The aim is to find the biaxial strain in its plane at which ZrSe3 (single layer) has an electron affinity of 4.741 eV to within 0.010 eV. Each run is a PBEsol calculation in VASP 6.6.1. No settings other than 0, +1.2, +2.4 and +4.8 % can be run.

We start at +1.2 % and obtain 4.939 eV.

With the value too high and only one point so far, the next calculation is placed at +2.4 %, which yields 4.870 eV.

A straight line through the last two results puts the target near +4.6 %. We run the nearest available setting, +4.8 %, and get 4.736 eV.

This meets the target within the tolerance, which ends the search.